This search finds the strain along [010] under uniaxial stress for which TiO2 (Pnma) reaches a minimum direct gap of 2.987 eV, with a tolerance of 0.009 eV. Runs use mBEEF in VASP 6.6.1. Structural relaxation was done separately, with HSE06, before these runs. Runs are possible only at -1.5, 0, +1.5 and +3 %.

The first run, at 0 %, gives 3.120 eV.
The result exceeds the target. A second run at -1.5 %, to find the direction, gives 3.176 eV.
The last two runs, joined by a straight line, meet the target at roughly +3.6 %. The next run is at +3 %: 2.986 eV.
The target is met within the tolerance, which ends the search.